**Finding the number of layers that gives PbBr2 (Cmce) a chosen ionisation energy**

The question here is at which number of layers the ionisation energy of PbBr2 (Cmce) comes to 7.17 eV, to within 0.01 eV. Calculations with rev-vdW-DF2 in Quantum ESPRESSO 7.5 are used to find it. For this question, results are available only for 1, 2, 3 and 4 layers.

We begin at 4 layers, which gives 6.98 eV. Since the first run sat at an extreme setting and gave too low a value, only one direction is left to search. The next run used 2 layers. It gave 7.05 eV. That step helped, though not enough, so we continue to 1 layer. The result there is 7.17 eV. This value is close enough to the target, so the search is finished.

The table below lists all the runs described above, in the order in which they were carried out.

| layers | ionisation energy (eV) |
|---|---|
| 4 | 6.98 |
| 2 | 7.05 |
| 1 | 7.17 |